The strain along [11-20] under uniaxial stress is adjusted until the density of HgS (wurtzite) lies within 0.01 g/cm³ of 7.17 g/cm³. Each run uses PBE as implemented in VASP. Only the settings -3.6, -2.4, -1.2 and 0 % are accessible in the calculations.

At 0 %, the result is 7.14 g/cm³.

The value obtained so far was too low. It is known that stretching a crystal usually lowers its density. The next run therefore used -2.4 %, on the side this points to. It gave 7.19 g/cm³.

The last two runs suggest, by a linear estimate, a setting of about -1.4 %. The closest available one is -1.2 %. It gives 7.17 g/cm³.

The result meets the target of 7.17 g/cm³ within the tolerance. No further run is needed, and the search ends after three runs.